## Finding a crystal with a chosen Young's modulus among crystals that contain gallium

This search covers 11 crystals that contain gallium. The target is a Young's modulus of 116 GPa, within 10 GPa, calculated with PET-OMAD-S in UPET 0.3.1 for one candidate at a time. The mean nearest-neighbour distance of every candidate is known from previous calculations and is tabulated as follows.

| candidate | mean nearest-neighbour distance (Å) |
|---|---|
| Y6GaPbBC (P4mm) | 2.6246 |
| ScGa2In3N6 (Cm) | 2.0187 |
| Sc4Al2GaInN8 (P2/m) | 2.1439 |
| AlGaIn3N5 (Cm) | 1.9873 |
| Ga3In2Sb2As3 (Imm2) | 2.5671 |
| Sc2Al3GaN6 (P-1) | 2.0578 |
| AlGa2In3As6 (Cm) | 2.5012 |
| AlGa2In3As6 (P31m) | 2.5046 |
| Ga5AsP4 (Cm) | 2.3613 |
| Al4Ga3In3Sb10 (Pm) | 2.6791 |
| ScGa3In2N6 (P3m1) | 1.9920 |

Previous calculations on crystals that contain gallium show a tendency for the Young's modulus to be lower when the mean nearest-neighbour distance is larger, and this informs the selection. The first candidate is Al4Ga3In3Sb10, whose Young's modulus comes out as 64 GPa. This is too low, so a crystal with a smaller mean nearest-neighbour distance is taken next: Ga3In2Sb2As3, whose mean nearest-neighbour distance is 2.5671 Å. It gives 65 GPa. Since the result is too low, AlGa2In3As6 (Cm) is chosen next for its smaller mean nearest-neighbour distance of 2.5012 Å. The result is 75 GPa. As the value is below the target, Ga5AsP4 is tried next, having a smaller mean nearest-neighbour distance (2.3613 Å). It yields 111 GPa. This crystal is the one sought, and the search ends here.